## Finding a match for a specified density of states near the Fermi level among crystals that contain ruthenium

The goal was to identify which of 8 crystals that contain ruthenium has a density of states near the Fermi level of 0.538 states/eV per atom to within 0.008 states/eV per atom. For this purpose, the density of states near the Fermi level was calculated with revPBE in SIESTA, one candidate after another. Structural relaxation had been carried out separately with LDA before the properties were computed.

The mean atomic mass of each candidate is already known and is listed in the following table.

| candidate | structure | mean atomic mass (u) |
|---|---|---|
| Zr2Ru3N5 | R-3m | 55.57 |
| Ru2PS | Pmm2 | 66.29 |
| La2TiRuO6 | P4/mmm | 52.28 |
| Ru2SbS | Pmm2 | 88.99 |
| FeCoRuSi | F-43m | 60.98 |
| RuWCN | Pmn2_1 | 77.73 |
| Ru2AsS | Pmm2 | 77.28 |
| Ru2SN | Pmm2 | 62.05 |

Earlier results for crystals that contain ruthenium link a higher mean atomic mass to a higher density of states near the Fermi level in most cases, and this tendency served as a guide in choosing among them.

1. For the first candidate, RuWCN, we obtain a density of states near the Fermi level of 0.401 states/eV per atom.
2. The value falls short of the target, and we therefore selected Ru2SbS, whose mean atomic mass of 88.99 u is higher. Its calculation gives 0.534 states/eV per atom.

Its value matches the target of 0.538 states/eV per atom within the tolerance, so this is the crystal that was sought.